### Searching among crystals that contain gold for a wanted degree of spin polarisation near the Fermi level

Among 11 crystals that contain gold, one with a degree of spin polarisation near the Fermi level of 63.7 % is wanted. Results within 1.0 % count as a match. The degree of spin polarisation near the Fermi level comes from WC calculations in FLEUR, done for one candidate after another. These calculations start from structures that had already been relaxed with PBEsol.

The mean atomic mass is already known for every candidate. It is listed in the table below.

```json
[
  {"candidate": "Ni3Au (R-3m)", "mean atomic mass (u)": 93.3},
  {"candidate": "FeAuPt2 (P4/mmm)", "mean atomic mass (u)": 160.7},
  {"candidate": "ErAuSn (half-Heusler)", "mean atomic mass (u)": 161.0},
  {"candidate": "NdAuPb (P6_3/mmc)", "mean atomic mass (u)": 182.8},
  {"candidate": "Co2AuSn (P4/mmm)", "mean atomic mass (u)": 108.4},
  {"candidate": "FeAu3 (C2/m)", "mean atomic mass (u)": 161.7},
  {"candidate": "TiAu2 (I4/mmm)", "mean atomic mass (u)": 147.3},
  {"candidate": "FeAu7 (Fm-3m)", "mean atomic mass (u)": 179.3},
  {"candidate": "Mn3Zn2Au (Cmmm)", "mean atomic mass (u)": 82.1},
  {"candidate": "CoCuAu2 (C2/m)", "mean atomic mass (u)": 129.1},
  {"candidate": "NdAuPb (P6_3mc)", "mean atomic mass (u)": 182.8}
]
```

We use a trend to guide the search. For crystals that contain gold, earlier results link a higher mean atomic mass to a higher degree of spin polarisation near the Fermi level in most cases.

The first crystal to be calculated is NdAuPb (P6_3/mmc). It gives 89.7 %.

The last result is above the target. So I looked for a lower mean atomic mass. CoCuAu2 has a mean atomic mass of 129.1 u and gives 71.6 %.

A linear estimate from the last two results gives a mean atomic mass of about 105.7 u. The closest remaining candidate is Co2AuSn, at 108.4 u. Its result is 62.9 %.

The result lies within the tolerance. This crystal is the answer, found after three runs.